# Searching crystals of three elements for a target formation energy

Question: which of 11 crystals of three elements reaches a formation energy of −0.431 eV/atom, within 0.030 eV/atom? Candidates are taken one by one and calculated with r2SCAN in VASP. From previous calculations, the mean nearest-neighbour distances of the candidates are:

\begin{tabular}{lr}
\hline
candidate & mean nearest-neighbour distance (Å) \\
\hline
Hf5Si4N (R-3m) & 2.562 \\
Cd5HgSe6 (P31m) & 2.659 \\
Zn2HgTe3 (P3m1) & 2.677 \\
LuY2Cd3 (P-3m1) & 3.187 \\
NbCrMo (Imma) & 2.656 \\
Ti2PtW (P4/mmm) & 2.720 \\
Ge2Sb2Te5 (Cm) & 2.817 \\
LaAuS2 (Pnnm) & 2.465 \\
SiSn2Pb5 (R3m) & 2.827 \\
Ga2AsP (P3m1) & 2.388 \\
MnAlNi2 (Heusler) & 2.496 \\
\hline
\end{tabular}

Among crystals of three elements, a larger mean nearest-neighbour distance has mostly gone with a higher formation energy in earlier results. The search uses this to pick candidates.

1. Candidate 1 is Hf5Si4N. The calculation gives −0.716 eV/atom.
2. Since the value lies below the target, we take Zn2HgTe3, whose mean nearest-neighbour distance is larger at 2.677 Å. Its result is −0.422 eV/atom.

That is within tolerance: Zn2HgTe3 gives −0.422 eV/atom. The search is finished after two runs.